At which biaxial strain in the (0001) plane does InCuTe2 (R3m) reach a density of 6.03 g/cm³, within 0.01 g/cm³? I worked this out with PBEsol calculations in VASP. Runs are possible at -1.6, -0.8, 0, +0.8 and +1.6 % and at no setting in between.

At 0 %, the first result was 6.10 g/cm³. With the current value too high, and given that stretching a crystal usually lowers its density, the sensible next step was +1.6 %. It produced 5.97 g/cm³. The last two runs, joined by a straight line, point to roughly +0.86 %. I used +0.8 %, the closest available, and it gave 6.04 g/cm³. This lands close enough to the target of 6.03 g/cm³, and the search ended after three runs.

In case it helps, the table below has each of these runs, in the order they were made.

| strain (%) | density (g/cm³) |
|---|---|
| 0 | 6.10 |
| 1.6 | 5.97 |
| 0.8 | 6.04 |